Finding the share of Sn replaced by Si that gives SnS2 (I-42d) a chosen mean nearest-neighbour distance

For SnS2 (I-42d), the mean nearest-neighbour distance should reach 2.162 Å, within 0.006 Å. The task is to find the share of Sn replaced by Si at which this happens. Each run is a PBE calculation in GPAW 26.7.0. The calculations can only be done at 0, 25, 50, 75 and 100 %.

At 50 %, the first run gives 2.197 Å. So far the value is too high. A single run cannot show the direction. The next run is at 100 %. It gives 2.158 Å. With 2.158 Å, the run at 100 % is close enough to 2.162 Å. This took two runs. Between the runs, an interpolation puts exactly 2.162 Å at about 94.9 %.